### Screening crystals of space group R3m for a target volume per atom

Among 12 crystals of space group R3m, the search is for one with a volume per atom of 13.935 Å³ within 0.600 Å³, using PBE calculations in VASP, one candidate at a time. Already known for all candidates, the mean atomic mass is listed below.

```
candidate    mean atomic mass (u)
Y4Fe9Ge5                     67.9
KNaNb2O6                     34.4
TaC                          96.5
CaSnPN                       50.9
K4ZnBiAs                     72.2
B4P3N                        18.8
Zn7Te5Se2                    89.5
Al2NiAg                      55.1
TlNiCu3As10                  80.2
Mg3PbTe2Se2                  86.7
Zn3Ga2O6                     39.2
Fe3SbO7                      36.5
```

In earlier results for crystals of space group R3m, the volume per atom is mostly larger where the mean atomic mass is higher. This is used to choose the next candidate.

1. The search opens with Zn7Te5Se2, which gives 27.819 Å³.
2. This is too high, so a crystal with a lower mean atomic mass is next: CaSnPN, with 50.9 u. It gives 18.037 Å³.
3. The last two results, joined by a straight line, point to a mean atomic mass near 34.7 u. Next is KNaNb2O6, whose mean atomic mass of 34.4 u is closest, and it gives 13.063 Å³.
4. Linear estimation from the last two results suggests a mean atomic mass of about 37.3 u. With 36.5 u, Fe3SbO7 is the nearest candidate left. It yields 13.448 Å³.

Here the search stops, since this crystal meets the target within the tolerance.